# Finding the right biaxial strain in the (0001) plane for the volume per atom of ZrNbCN (R3m)

Our aim was to tune the biaxial strain in the (0001) plane until the volume per atom of ZrNbCN (R3m) came within 0.020 Å³ of 11.626 Å³. All runs were done in VASP 6.6.1 with PBEsol. Only the settings -1, 0, +1 and +2 % were possible for the runs.

At 0 %, the result is 11.472 Å³. So far the value is too low. We know that stretching a crystal usually gives it more volume, so the next step was +2 %, which gave 11.760 Å³. The linear estimate from the last two runs is about +1.1 %. We used +1 %, the nearest available setting, which gives 11.616 Å³. We stopped here, since this result is within the tolerance. In total the search took three runs.

All of the runs described so far are summarised in the table below, in the order in which they were made.

```
strain (%)  volume per atom (Å³)
0                         11.472
2                         11.760
1                         11.616
```